**Finding the thickness of a film with (100) faces that gives AlAgHg2S4 (I-42m) the wanted band gap**

We look for the thickness of a film with (100) faces at which AlAgHg2S4 (I-42m) has a band gap of 2.07 eV, within 0.05 eV, and run PBEsol calculations in the unnamed plane-wave code to find it. We can run the calculations only at 5.8, 8.6, 11.5 and 14.4 Å.

We begin with 8.6 Å, which gives 1.53 eV. Since the value is too low and one point gives no direction, we add a run at 5.8 Å, which yields 2.04 eV. This meets the target of 2.07 eV within the tolerance, which ends the search after two runs.